**Which biaxial strain in the (001) plane gives LiGeBO4 (I-4) the wanted volume per atom**

The task for LiGeBO4 (I-4) is to find the biaxial strain in the (001) plane that brings its volume per atom to 10.27 Å³, within 0.01 Å³, using PET-OMat-S calculations in UPET. Only -0.8, 0, +0.8 and +1.6 % are available as settings for the runs.

The search starts at 0 %, which gives 10.35 Å³.

With the value too high and the fact that stretching a crystal usually gives it more volume, -0.8 % is the next setting to run. It yields 10.27 Å³. This meets the tolerance. Search finished.